We search for the strain along [010] under uniaxial stress that brings the density of Li2NbBiO6 (Amm2) to 4.395 g/cm³ ± 0.007 g/cm³, using PET-OMat-S in UPET. Only -3, -1.5, 0, +1.5 and +3 % can be used as settings for the runs.

The search begins at 0 %, with a result of 4.423 g/cm³. The current value is too high. It is known that stretching a crystal usually lowers its density. Accordingly, +1.5 % comes next and yields 4.395 g/cm³. That matches the target of 4.395 g/cm³ within the tolerance, and the search stops here.